**Finding the pressure that gives Au2Bi (cubic Laves) a chosen bulk modulus**

We look for the pressure at which the bulk modulus of Au2Bi (cubic Laves) reaches 153.79 GPa within 2.00 GPa, and answer this with PET-OMAD-S calculations in UPET. Only the settings 0, 2, 4 and 6 GPa are open to calculation.

At 0 GPa, the first run yields 120.03 GPa. A first result below the target at the outermost setting leaves only one direction open. The search therefore turns to 4 GPa and finds 141.98 GPa. The last two runs, joined by a straight line, point to about 6.2 GPa. At 6 GPa, the nearest available setting, the result is 153.93 GPa. With this value inside the tolerance, no further run is needed.